# Search over biaxial strain in the (0001) plane for the wanted volume per atom of Cd4TeSe2S (P3m1)

The question for Cd4TeSe2S (P3m1) is at which biaxial strain in the (0001) plane its volume per atom reaches 30.30 Å³, within 0.05 Å³. We are answering it with PET-OMat-S calculations in UPET. Only -1.5, -0.75, 0, +0.75 and +1.5 % are open to us as settings for the runs.

We started at 0 % and got 30.46 Å³. Our current value is too high, and stretching a crystal usually gives it more volume. That tells us which side to search, so the next setting was -1.5 %, giving 29.92 Å³. From the last two points, a straight line hits the target at roughly -0.44 %. The closest setting on offer is -0.75 %, with a result of 30.19 Å³. Between the neighbouring settings -0.75 % and 0 % lies the target of 30.30 Å³, and neither result lands within the tolerance. The nearest is -0.75 % at 30.19 Å³. For reference, a straight line through both results hits 30.30 Å³ at about -0.44 %.

The runs above are summed up in the table that follows, in the order we ran them.

```
strain (%)	volume per atom (Å³)
0	30.46
-1.5	29.92
-0.75	30.19
```